Among 11 crystals that contain bismuth, one with a band gap of 4.310 eV, within 0.200 eV, is sought. The band gap is calculated for one candidate after another with PBE0 in VASP. Prior to these calculations, the structures had been relaxed with PBEsol. Values of the mean atomic mass are known for all candidates and are summarised below.

```json
[
  {"candidate": "Al2In2Bi3P (Pmm2)", "mean atomic mass (u)": 117.69},
  {"candidate": "Zr2AuBiO6 (P4/mmm)", "mean atomic mass (u)": 68.44},
  {"candidate": "ScBiSeO2 (I4mm)", "mean atomic mass (u)": 72.98},
  {"candidate": "Sc2AlBiO6 (R3)", "mean atomic mass (u)": 42.19},
  {"candidate": "Al2BiAs (P3m1)", "mean atomic mass (u)": 84.47},
  {"candidate": "NaPb2BiO6 (P4mm)", "mean atomic mass (u)": 74.24},
  {"candidate": "CsRbTlBiCl6 (F-43m)", "mean atomic mass (u)": 84.44},
  {"candidate": "TaGaCd2Bi4 (Pmm2)", "mean atomic mass (u)": 163.93},
  {"candidate": "NaSn2BiO6 (Cmm2)", "mean atomic mass (u)": 56.54},
  {"candidate": "ScBiO3 (P3m1)", "mean atomic mass (u)": 60.39},
  {"candidate": "SrLiHfBiO6 (F-43m)", "mean atomic mass (u)": 57.80}
]
```

The choice is guided by earlier results for crystals that contain bismuth, in which those with a higher mean atomic mass mostly have a smaller band gap.

The search starts with ScBiO3, giving 3.006 eV.

The result falls short of the target, and a candidate with a lower mean atomic mass is therefore chosen, namely Sc2AlBiO6 (42.19 u). It yields 4.332 eV.

This crystal is therefore the one sought, and the search is ended.